# How to pick, from crystals that contain oxygen, a crystal with a chosen volume per atom

Which of 12 crystals that contain oxygen has a volume per atom of 13.35 Å³, within 0.40 Å³? We calculate the volume per atom with RPBE+D3 in VASP 6.6.1, one candidate at a time.

Each candidate's mean atomic mass is known in advance and appears in the table.

\begin{tabular}{lrr}
\hline
candidate & structure & mean atomic mass (u) \\
\hline
BiClO & P4/nmm & 87 \\
HfO2 & P4\_2/mnm & 70 \\
SnO2 & rutile & 50 \\
WO3 & P4/nmm & 58 \\
TiO2 & P4\_2/mnm & 27 \\
Eu2O3 & P-3m1 & 70 \\
TiO2 & C2/m & 27 \\
HfO2 & Pca2\_1 & 70 \\
MgO2 & Pa-3 & 19 \\
Sr3SnO & Pm-3m & 80 \\
BPO4 & I-4 & 18 \\
Al2O3 & R-3 & 20 \\
\hline
\end{tabular}

Earlier results tell us something helpful about crystals that contain oxygen: those with a higher mean atomic mass mostly have a larger volume per atom. We let this guide the search.

The first candidate is TiO2 (C2/m), and its volume per atom comes out as 11.17 Å³. The result is below the target. Following the rule of thumb, we move to a higher mean atomic mass and choose WO3 (58 u), which gives 14.40 Å³. From a linear estimate through the last two points, the target lay near a mean atomic mass of 48 u. The nearest candidate left was SnO2, with 50 u. Its result was 12.62 Å³. The search is now finished, and it has not found the crystal we were after. From the rule behind the search and the values computed so far, the mean atomic mass should fall between 50 u and 58 u. Checking the remaining candidates shows that none of them is in this range. The nearest result came from SnO2, at 12.62 Å³.